Objective: one of 13 crystals of four elements with a band gap of 3.8 eV, to within 0.1 eV. Method: PBE0@PBE in GPAW 26.7.0, one candidate per run. The calculations used structures relaxed at the PBEsol level.

Prior values of mean atomic mass for every candidate are given in the table below.

```json
[
  {"candidate": "KLaSn2O6", "structure": "P4/mmm", "mean atomic mass (u)": 51},
  {"candidate": "BaCa2Sn3O9", "structure": "P4/mmm", "mean atomic mass (u)": 48},
  {"candidate": "InTl2BiF6", "structure": "Fm-3m", "mean atomic mass (u)": 85},
  {"candidate": "Cs2InAgCl6", "structure": "Fm-3m", "mean atomic mass (u)": 70},
  {"candidate": "CsCdN3O6", "structure": "R3", "mean atomic mass (u)": 35},
  {"candidate": "BaNa3Sr2P3", "structure": "Amm2", "mean atomic mass (u)": 53},
  {"candidate": "Zn6TeSe3S2", "structure": "C2", "mean atomic mass (u)": 68},
  {"candidate": "MgZn8CdO10", "structure": "P3m1", "mean atomic mass (u)": 41},
  {"candidate": "Sr2ZnWO6", "structure": "P2_1/c", "mean atomic mass (u)": 52},
  {"candidate": "HfSi2SnO8", "structure": "Pmmm", "mean atomic mass (u)": 40},
  {"candidate": "CsLiH2O2", "structure": "Pm", "mean atomic mass (u)": 29},
  {"candidate": "KLiH2Se2", "structure": "P-4m2", "mean atomic mass (u)": 34},
  {"candidate": "AlGa2In3N6", "structure": "P31m", "mean atomic mass (u)": 50}
]
```

Earlier results for crystals of four elements show that a higher mean atomic mass mostly accompanies a smaller band gap. This trend guides the choice of candidates.

The first calculation, for AlGa2In3N6, yields 2.3 eV.

The last value lies below the target. Moving to a lower mean atomic mass, CsLiH2O2 (29 u) is calculated, and 5.5 eV is obtained.

A linear estimate in mean atomic mass gives about 40 u. The best match left is HfSi2SnO8 (40 u), with 4.6 eV.

This is above the target, so the next candidate has a higher mean atomic mass: BaCa2Sn3O9, with a mean atomic mass of 48 u. It gives 3.8 eV.

With this result, the crystal matching the target of 3.8 eV is found.